# Search over pressure for a chosen lattice parameter c of Al5NiCuPt2 (P3m1)

Goal: find the pressure that brings the lattice parameter c of Al5NiCuPt2 (P3m1) to 10.251 Å, give or take 0.003 Å. Method: PBEsol, code: VASP. Runs are possible only at 0, 1.5, 3 and 4.5 GPa.

Starting point: 3 GPa, which gives 10.213 Å. The current result is too low. It helps to recall that pressure usually shortens the lattice parameters. Following that, we moved to 0 GPa, with a result of 10.252 Å. The result lies within the tolerance, and we stop the search at this point.